For SrZrAg2Sn2 (R3m), we look for the biaxial strain in the (0001) plane at which the density equals 6.677 g/cm³ within 0.010 g/cm³. Each run uses MACE-MPA-0 in MACE 0.3.16. We can run the calculation only at -1.6, -0.8, 0, +0.8 and +1.6 %.

A first calculation at 0 % returns 6.733 g/cm³. The value so far is too high. Since stretching a crystal usually lowers its density, the next run moves to +0.8 %, which gives 6.675 g/cm³. Here the result reaches the target of 6.677 g/cm³ within the tolerance, and the search ends.